Which of 16 crystals that contain germanium has a minimum direct gap of 1.07 eV, within 0.20 eV? The minimum direct gap is calculated with HSE06@PBE in GPAW, one candidate at a time. Before these calculations, the structures had been relaxed with another method, PBE.

The following table gives the mean atomic mass, which is known in advance for all candidates:

<table>
<tr><th>candidate</th><th>mean atomic mass (u)</th></tr>
<tr><td>Cs2Ge2I3Br3 (Pmmm)</td><td>103</td></tr>
<tr><td>NaLiGe2 (C2/c)</td><td>44</td></tr>
<tr><td>Zn2GeP2Cl2 (C2)</td><td>48</td></tr>
<tr><td>GeSiC2 (I-42d)</td><td>31</td></tr>
<tr><td>Li4GeS3O (Cmc2_1)</td><td>24</td></tr>
<tr><td>GeSn2Te2Se (P3m1)</td><td>107</td></tr>
<tr><td>NaGeI3 (P2_1/m)</td><td>95</td></tr>
<tr><td>GeSnTe2 (Cm)</td><td>112</td></tr>
<tr><td>Lu2Ge2O5 (P-3m1)</td><td>64</td></tr>
<tr><td>Si3Ge2O10 (C2)</td><td>26</td></tr>
<tr><td>GeSn3O8 (Cmmm)</td><td>46</td></tr>
<tr><td>LaNbGe2O6 (Amm2)</td><td>47</td></tr>
<tr><td>SiGe5N8 (R-3m)</td><td>36</td></tr>
<tr><td>RbNaGeF6 (P3m1)</td><td>33</td></tr>
<tr><td>Ge3Sn3N8 (R3)</td><td>49</td></tr>
<tr><td>Ca6SiGeO2 (Imm2)</td><td>37</td></tr>
</table>

To pick the next candidate, we use a trend seen in earlier results for crystals that contain germanium: a higher mean atomic mass mostly comes with a smaller minimum direct gap.

The search begins with Zn2GeP2Cl2, whose minimum direct gap is 1.46 eV. With the value above the target, Lu2Ge2O5 is chosen for its higher mean atomic mass of 64 u. It yields 1.93 eV. Contrary to the rule of thumb, the result for Lu2Ge2O5 lies further from the target, which shows that mean atomic mass is not all that matters. We carry on. Since the result is too high, we pick a crystal with a higher mean atomic mass, namely NaGeI3 (95 u), and get 3.21 eV. The result for NaGeI3 moved away from the target, against the rule of thumb, so mean atomic mass is not all that counts. The search goes on. Since the result is too high, we pick a crystal with a higher mean atomic mass, namely GeSn2Te2Se (107 u), and get 0.55 eV. A straight line through the last two results puts the target at a mean atomic mass of about 105 u. Among the candidates left, Cs2Ge2I3Br3 comes nearest (103 u), and it gives 1.12 eV. This crystal matches the target of 1.07 eV within the tolerance, so it is the one we were looking for.